### Searching crystals of space group R3 for a given minimum direct gap

Here the search is over 10 crystals of space group R3 for a minimum direct gap of 2.14 eV, allowing 0.10 eV. The calculations are done one at a time with PBEsol in SIESTA. The atomic positions and cell shapes were taken from a prior PBE relaxation.

The mean atomic mass is already known for every candidate, as listed below.

```json
[
  {"candidate": "La5YO9", "mean atomic mass (u)": 61.83},
  {"candidate": "Al2GaInO6", "mean atomic mass (u)": 33.45},
  {"candidate": "Na2TaNbO6", "mean atomic mass (u)": 41.58},
  {"candidate": "LuScAl2O6", "mean atomic mass (u)": 36.99},
  {"candidate": "Li7TaO6", "mean atomic mass (u)": 23.25},
  {"candidate": "BaCdSn2O6", "mean atomic mass (u)": 58.32},
  {"candidate": "ScAl5N6", "mean atomic mass (u)": 21.99},
  {"candidate": "Ga5InN6", "mean atomic mass (u)": 45.62},
  {"candidate": "AlB5N6", "mean atomic mass (u)": 13.76},
  {"candidate": "TaNbAg2O6", "mean atomic mass (u)": 58.56}
]
```

In crystals of space group R3, the mean atomic mass and minimum direct gap have tended to move in opposite directions in earlier results: a higher mean atomic mass mostly means a smaller minimum direct gap. That guides the search. For the first calculation I took Al2GaInO6. The result is 3.00 eV. The value is above the target. A crystal with a higher mean atomic mass is needed, so I took Na2TaNbO6 (mean atomic mass of 41.58 u), and it gives 2.56 eV. From a straight line through the two most recent results, the target should sit at a mean atomic mass of about 49.34 u. The best match left is Ga5InN6 at 45.62 u, giving 1.22 eV. To sum up the three runs: the results and the search rule point to a mean atomic mass somewhere between 41.58 u and 45.62 u for the crystal we want. Looking through the candidates not yet tried, none has a mean atomic mass in that interval. The best result so far remains 2.56 eV, for Na2TaNbO6.